Finding a crystal with a chosen band gap among crystals of space group R3m that contain arsenic

We have 10 crystals of space group R3m that contain arsenic, and we want to find one with a band gap of 1.129 eV, within 0.060 eV. The band gap is calculated with r2SCAN in the unnamed plane-wave code, one candidate at a time. The crystal structures used here were relaxed beforehand with a different method, PBEsol.

To guide the search, we can use the mean atomic mass, which is known for all candidates. Here it is:

```
candidate,mean atomic mass (u)
AlGa4As5,68.05
In2AsN,79.64
Ga5AsP4,54.74
GaInAs2,83.60
MgSnAs2,73.21
Ga4As2PN,59.21
In7SbAs6,98.22
AlGa2In2As5,77.07
In8As4PN3,80.70
Ga2AsP,61.34
```

Earlier results for crystals of space group R3m that contain arsenic show that those with a higher mean atomic mass mostly have a smaller band gap. We can use this to guide our choice among the candidates. We start with AlGa2In2As5, whose band gap comes out as 0.542 eV. Too low. So the next pick has a lower mean atomic mass. AlGa4As5, with 68.05 u, gives 1.153 eV. We can stop here: this crystal meets the target of 1.129 eV.